### B6O (R-3m): choosing the share of B replaced by Al to reach a target mean nearest-neighbour distance

We want to find the share of B replaced by Al at which B6O (R-3m) has a mean nearest-neighbour distance of 1.65 Å, give or take 0.03 Å. The runs use r2SCAN in VASP 6.6.1. We can run the calculation at 0, 16.7, 66.7, 83.3 and 100 %, and at no other setting.

A first run at 0 % yields 1.58 Å.

Since the first run, at the very edge of the range, fell short of the target, the search could only move one way. The run at 16.7 % followed and returned 1.65 Å.

This is within the tolerance, so the search ends here.